We search for the pressure that sets the volume per atom of CdTe (zinc blende) to 28.33 Å³ within 0.50 Å³. Each run uses r2SCAN in the unnamed code. Calculations are available only at -2, -1, 0, 0.9, 2.1, 4.5, 15 and 22.5 GPa.

At 0 GPa, the first calculation yields 35.25 Å³. The current result is too high. It is known that pressure lowers the volume per atom. This points to 0.9 GPa, which yields 34.51 Å³. Fitting a straight line to the last two points gives roughly 8.42 GPa. The nearest setting we can use is 4.5 GPa. It returns 32.21 Å³. A linear estimate places the target near 10.57 GPa. The closest available setting is 15 GPa. The run gives 28.23 Å³. This agrees with the target within the tolerance, and the search ends.